The aim is to find, among 10 crystals of space group P-4m2, one with a density of 4.977 g/cm³ within 0.400 g/cm³. Candidates are calculated one by one using PET-OMat-S in UPET. For all candidates, the mean atomic mass is available in advance:

| candidate | mean atomic mass (u) |
|---|---|
| FeNi3PtIr3 | 125 |
| Cr3Fe3Ni2C2 | 46 |
| Hf3TiO8 | 59 |
| Al2AsP | 40 |
| Cu3SnO | 65 |
| Mn3In2Co3 | 71 |
| Sc2Pd3Ru3C2 | 74 |
| Si7Sn | 39 |
| Na2FeCoAs2 | 52 |
| Fe3Ni3Pt2 | 92 |

In earlier results for crystals of space group P-4m2, crystals whose mean atomic mass is higher mostly have a density that is higher as well. This trend steers the search. The search starts with Si7Sn. Its density comes out at 2.968 g/cm³. The result lies below the target. We therefore move to a higher mean atomic mass and try Na2FeCoAs2 (52 u), which gives 4.829 g/cm³. With this result inside the tolerance, the crystal sought has been found.